The aim is to find, among 11 silver-doped crystals that contain sulfur, one with a change in volume per atom of 1.33 % to within 0.10 %. Each candidate is calculated in turn with PBEsol in the unnamed plane-wave code.

Earlier calculations give the distance to the site's neighbours of each candidate:

| candidate | crystal structure | defect | mean distance to neighbours (Å) |
|---|---|---|---|
| CdHgTeS | R3m | Ag-doped, cell of 28 atoms | 2.63 |
| CuBS2 | I-42d | Ag-doped, cell of 40 atoms | 2.40 |
| Pb2SeS | P4/mmm | Ag-doped, cell of 32 atoms | 2.91 |
| CuSbS2 | Pnma | Ag-doped, cell of 32 atoms | 2.51 |
| MgHgS2 | Cm | Ag-doped, cell of 32 atoms | 2.47 |
| FeCu2SnS4 | Fmm2 | Ag-doped, cell of 32 atoms | 2.46 |
| PtS | P4_2/m | Ag-doped, cell of 32 atoms | 2.45 |
| BaYCuS3 | Cmcm | Ag-doped, cell of 36 atoms | 2.50 |
| CuInS2 | I-42d | Ag-doped, cell of 32 atoms | 2.46 |
| InCdSbS | R3m | Ag-doped, cell of 28 atoms | 2.63 |
| ZnS | R3m | Ag-doped, cell of 30 atoms | 2.44 |

In earlier results for silver-doped crystals that contain sulfur, the distance to the site's neighbours and the change in volume per atom mostly moved in opposite directions, with a larger distance to the site's neighbours matching a smaller change in volume per atom. This informs which candidate comes next.

First, Ag-doped Pb2SeS: the result is -2.34 %. To raise the value, the next candidate has a smaller distance to the site's neighbours. This is Ag-doped CuSbS2 at 2.51 Å, giving -1.02 %. The result falls short of the target. We move to a smaller distance to the site's neighbours and take Ag-doped CuBS2 (2.40 Å), which yields 1.41 %. That meets the target of 1.33 % within the tolerance. The search ends here, after three runs.